For Li3SbS3 (R-3), the mean nearest-neighbour distance should reach 2.5346 Å, give or take 0.0060 Å. The setting varied is the share of S replaced by Se, and each run uses PBEsol in VASP 6.6.1. Runs are available only at the following settings: 0, 16.7, 50, 83.3 and 100 %.

The first calculation is done at 16.7 % and comes out at 2.4706 Å. Too low so far. To find out which way to move, a second run is done at 0 %, with a result of 2.4657 Å. Since the result moved away from the target, the next run is made at 50 %, on the opposite side. It yields 2.4886 Å. The direction was right, but the step was too small. At 83.3 %, further along, the result is 2.5388 Å. That is within the tolerance of the target, so the search ends after four runs in total. By interpolation between the runs, 2.5346 Å exactly corresponds to about 80.5 %.

All runs from this section are collected below, in the order in which they were made.

\begin{tabular}{lr}
\hline
share replaced (\%) & mean nearest-neighbour distance (Å) \\
\hline
16.7 & 2.4706 \\
0 & 2.4657 \\
50 & 2.4886 \\
83.3 & 2.5388 \\
\hline
\end{tabular}